**Which of the crystals that contain magnesium reaches a given minimum direct gap**

Among 10 crystals that contain magnesium, the search looks for one with a minimum direct gap of 4.551 eV (within 0.100 eV). Each candidate is calculated separately with PBE in CP2K.

The table below lists the formation energy of each candidate, taken from earlier calculations.

| candidate | structure | formation energy (eV/atom) |
|---|---|---|
| MgPbC2N4 | C2/m | -0.24 |
| Mg3ZnS4 | P-6m2 | -1.15 |
| MgTi2O5 | Cmcm | -2.95 |
| CaMgSO | Pmmm | -1.81 |
| Mg4SiGeO8 | P3m1 | -2.42 |
| Mg4SiSnO8 | C2/m | -2.35 |
| MgZrB2O6 | R-3 | -2.75 |
| Sr2MgB2O6 | C2/m | -2.78 |
| MgPbO2 | P4/nmm | -1.51 |
| Mg4ZnCdO6 | P-3m1 | -2.09 |

Within crystals that contain magnesium, previous results show an opposite trend between the two properties: as the formation energy increases, the minimum direct gap mostly decreases. The next candidate is chosen with this in mind. The search begins with MgPbC2N4, which gives 1.586 eV. To bring the result up, the search picks a crystal with a lower formation energy: Mg4ZnCdO6 (-2.09 eV/atom). It gives 1.896 eV. Too low, so the next choice is Sr2MgB2O6, whose formation energy is lower (-2.78 eV/atom). The result is 4.593 eV. This is the crystal that was looked for, found after three runs.